Calculations with MACE-MPA-0+D3(BJ) in MACE 0.3.16 are used to search 11 films that contain zinc for one with a surface energy of 0.346 J/m², within 0.050 J/m². Only one candidate is calculated at a time. The table below lists the mean nearest-neighbour distance of the candidates, taken from earlier calculations.

| candidate | crystal structure | film | mean nearest-neighbour distance (Å) |
|---|---|---|---|
| ZnCdTe2(010) | Cm | 4.4 Å | 2.6496 |
| ZnSe(110) | zinc blende | 12.0 Å | 2.4276 |
| Mg5ZnO6(10-10) | P31m | 9.9 Å | 1.9447 |
| Mg3Zn2O5(110) | I4/mmm | 8.5 Å | 2.1098 |
| ZnSn2O5(001) | Cmcm | 10.3 Å | 1.9971 |
| Mg2Zn3O5(100) | C2/m | 13.6 Å | 2.0764 |
| MgZnSe2(11-20) | P3m1 | 6.1 Å | 2.4450 |
| MgZn3O4(010) | Amm2 | 7.9 Å | 1.9197 |
| MgZn4O5(110) | I4/mmm | 4.3 Å | 2.1342 |
| ZnHgSeS(11-20) | R3m | 8.1 Å | 2.3941 |
| MgZnO2(010) | Cm | 6.6 Å | 1.9269 |

Among films that contain zinc, a larger mean nearest-neighbour distance has mostly been found to go with a lower surface energy. The choice of candidates is guided accordingly.

1. MgZnO2(010) is calculated first. The result is 1.465 J/m².
2. As the result is too high, ZnHgSeS(11-20) is taken next, its mean nearest-neighbour distance of 2.3941 Å being larger. The calculation gives 0.436 J/m².
3. If the last two results are joined by a straight line, the target corresponds to a mean nearest-neighbour distance of roughly 2.4350 Å. Among those not yet calculated, ZnSe(110) (2.4276 Å) is nearest, and the result is 0.557 J/m².
4. For ZnSe(110), the value departs from the target instead of approaching it, which shows that the mean nearest-neighbour distance is not the only factor. The search goes on. A value above the target calls for a crystal with a larger mean nearest-neighbour distance. The choice falls on MgZnSe2(11-20) (2.4450 Å), which yields 0.559 J/m².
5. The rule of thumb is not followed by MgZnSe2(11-20), whose result lies further from the target. Factors other than the mean nearest-neighbour distance must therefore play a part, and the search is continued. Since the result exceeds the target, the next candidate should have a larger mean nearest-neighbour distance. ZnCdTe2(010) is chosen (2.6496 Å), and 0.326 J/m² is obtained.

This result is within the tolerance of the target, so the search among the crystals is complete.